# Screening crystals that contain indium by effective electron mass

Which of 11 crystals that contain indium has an effective electron mass of 0.109 mₑ, within 0.020 mₑ? We calculate the effective electron mass for one candidate at a time, using PBEsol in VASP 6.6.1. Below is the band gap of each candidate. These numbers are from earlier calculations.

```
candidate	band gap (eV)
ScAl5In2N8 (P2/m)	2.13
LuScIn2O6 (I-42m)	1.67
Na4InBH8Cl2O8 (P-4m2)	3.47
YIn2BN4 (I4/mmm)	0.57
InCuSi2O6 (C2/c)	1.32
AlIn4P5 (I-4m2)	0.96
ScInB2O6 (R32)	3.65
AlGa9In2N12 (P31m)	1.45
LaScIn2O6 (P-6m2)	1.07
GaInHgS4 (Aem2)	0.74
Lu2GaInO6 (P-3m1)	1.12
```

Among crystals that contain indium, a larger band gap mostly goes with a larger effective electron mass. This is known from earlier results. It guided my choice. For LaScIn2O6, the first candidate, we get 0.254 mₑ. The value is too high, so the next crystal needs a smaller band gap. We try YIn2BN4 (0.57 eV) and get 0.098 mₑ. The value is close enough to 0.109 mₑ. This crystal is the answer.